This section searches 17 crystals with the hcp structure for a maximum zone-centre phonon frequency without LO shift of 178.3 cm⁻¹, with a tolerance of 9.0 cm⁻¹. The maximum zone-centre phonon frequency without LO shift is calculated for each candidate in turn, with PET-MAD-S 1.6 in UPET. The candidates and their mean nearest-neighbour distance, as found in earlier calculations, are as follows.

```
candidate  mean nearest-neighbour distance (Å)
Au                                       2.903
Li                                       3.091
Ti                                       2.889
Os                                       2.680
Ru                                       2.645
Lu                                       3.401
Be                                       2.214
Mg                                       3.175
Ta                                       2.890
Rh                                       2.686
Hf                                       3.141
Cu                                       2.527
Al                                       2.816
Ag                                       2.902
Nb                                       2.846
Ir                                       2.725
Zr                                       3.198
```

The choice is guided by a trend seen in earlier results for crystals with the hcp structure: those with a larger mean nearest-neighbour distance mostly show a lower maximum zone-centre phonon frequency without LO shift.

The calculation for Nb, the first candidate, gives 233.1 cm⁻¹. That is too high, so a crystal with a larger mean nearest-neighbour distance comes next: Au, whose mean nearest-neighbour distance is 2.903 Å. It gives 128.7 cm⁻¹. The value falls short of the target. Next is Ti, which has a smaller mean nearest-neighbour distance (2.889 Å), and it gives 190.7 cm⁻¹. To bring the value down, a crystal with a larger mean nearest-neighbour distance is chosen: Ag, at 2.902 Å. It gives 160.5 cm⁻¹. That is too low, so a crystal with a smaller mean nearest-neighbour distance comes next: Ta, whose mean nearest-neighbour distance is 2.890 Å. It gives 174.3 cm⁻¹. With this result the target is met, and the search among the crystals is complete.